**Choice of pressure for a target lattice parameter c in Sr2HfNbO6 (P4/mmm)**

The task in this entry is to find the pressure at which the lattice parameter c of Sr2HfNbO6 (P4/mmm) comes to 8.10 Å, with a tolerance of 0.01 Å. I use r2SCAN+D3(BJ)-ATM in the unnamed code. I can only run calculations at the following settings: 0, 3, 6 and 9 GPa.

A first calculation at 0 GPa yields 8.15 Å. I next try 3 GPa, because the current value is too high and pressure usually shortens the lattice parameters. The run gives 8.11 Å. With this value inside the tolerance, the search is complete after two runs.